### Finding a suitable minimum direct gap among crystals that contain zinc

Using Hartree-Fock in VASP 6.6.1, we calculate the minimum direct gap of 11 crystals that contain zinc one at a time until one reaches 7.47 eV, within 0.20 eV. The geometries were taken from an earlier relaxation with r2SCAN. The known mean atomic mass of each candidate is shown below.

\begin{tabular}{lrr}
\hline
candidate & structure & mean atomic mass (u) \\
\hline
ZnS & zinc blende & 48.72 \\
ZnCdTe2 & P3m1 & 108.25 \\
ZnSnO3 & R3c & 46.42 \\
ZnCdTeSe & Pmm2 & 96.09 \\
MgZnTe2 & P3m1 & 86.22 \\
MgZn3O4 & R-3m & 35.56 \\
Zn2CdO3 & Imm2 & 48.53 \\
Zn3BeTe4 & P-43m & 89.44 \\
ZnBeTe2 & P3m1 & 82.40 \\
Zn2CdSe3 & Imm2 & 80.01 \\
Zn2CdS3 & Imm2 & 56.56 \\
\hline
\end{tabular}

Earlier results give a useful pointer here: among crystals that contain zinc, those with a higher mean atomic mass tend, in most cases, to have a smaller minimum direct gap.

The first candidate is Zn2CdS3, and its minimum direct gap comes out as 9.42 eV. As the value is too high, the next candidate should have a higher mean atomic mass. For Zn2CdSe3, with 80.01 u, the calculation gives 8.34 eV. Fitting a straight line to the last two results places the target at a mean atomic mass of about 98.90 u. Among those left, ZnCdTeSe with 96.09 u comes closest, and the calculation returns 7.31 eV. The search thus ends with this crystal, which matches the target of 7.47 eV within the tolerance. In total it took three runs.